### Determination of the biaxial strain in the (100) plane at which BPO4 (I-4) reaches a target basal-plane lattice thermal conductivity at 300 K

Target: basal-plane lattice thermal conductivity at 300 K of BPO4 (I-4) equal to 38.70 W/(m K), tolerance 0.60 W/(m K). Variable: biaxial strain in the (100) plane. Method: PBEsol. Program: VASP. Runs are available only at the following settings: -1.5, 0, +1.5 and +3 %.

At 0 %, the calculated value is 47.91 W/(m K). This is above the target. One run does not show in which direction to move, so a second run is made at +3 %. It gives 38.35 W/(m K). The tolerance is met. No further runs are made. Interpolating between the calculated points, 38.70 W/(m K) corresponds to a setting of about +2.89 %.